Using LDA in SIESTA 5.4.2, we go through 12 crystals that contain zinc one by one, looking for an effective electron mass of 0.447 mₑ within 0.010 mₑ. Before these calculations, all structures were relaxed with PBEsol.

We already have the band gap for all candidates from earlier calculations. Here they are:

```
candidate,band gap (eV)
MgZnSe2 (P3m1),1.7
Mg4Zn3O7 (Cm),2.6
Zn2SiO4 (I-42d),2.9
Mg4ZnO5 (Immm),3.3
MgZnGa4O8 (F-43m),2.9
MgZnGe2O6 (C2/c),2.4
MgZn2CdSi2O8 (C2),2.6
ZnSiO3 (Ibam),3.5
MgZn3Te2Se2 (P3m1),0.8
Zn2Al3GaO8 (Cm),2.5
Mg3ZnGe4O12 (C2),2.3
ZnSnBi2O6 (R3),3.0
```

Earlier results for crystals that contain zinc show that those with a larger band gap mostly have a larger effective electron mass, which helps choose where to look next.

The search begins with Mg4Zn3O7. Its effective electron mass is 0.282 mₑ. Too low a value calls for a larger band gap. The candidate Mg4ZnO5, with 3.3 eV, is calculated next and gives 0.328 mₑ. That is too low, so a crystal with a larger band gap is next: ZnSiO3, whose band gap is 3.5 eV. It gives 0.452 mₑ. This is the crystal we were looking for, so the search stops here.